This entry documents a search for the pressure at which ZrZn2AuPd4 (R-3m) attains a volume per atom of 15.69 Å³ (tolerance 0.05 Å³), using PBE in the unnamed plane-wave code. The search is restricted to the computed settings, namely 0, 2.5, 5 and 10 GPa.

A first calculation at 0 GPa gives 16.20 Å³.

As pressure lowers the volume per atom, and the value obtained so far was too high, the search continued with 5 GPa. The result was 15.67 Å³. The result is close enough to 15.69 Å³, so no further runs are needed. The search took two runs.